### Target change in volume per atom for HfTi3Si2Ge2 (Pm): search over pressure

The question for HfTi3Si2Ge2 (Pm) is which pressure gives a change in volume per atom of -1.48 % within 0.20 %. Runs with PBEsol in Quantum ESPRESSO settle it. We can run the calculation at 1.5, 3, 4.5 and 6 GPa, but not at any other setting.

The first run, at 1.5 GPa, gives -0.99 %.

Run one was made at the edge of the available settings. Its value was too high, which leaves settings on one side only. Setting 3 GPa comes next and gives -1.94 %.

Between the neighbouring settings 1.5 GPa and 3 GPa, the result passes -1.48 %, but neither setting lands within the tolerance. The best available is 3 GPa, which gives -1.94 %. Interpolating linearly between the two results gives an estimate of about 2.3 GPa.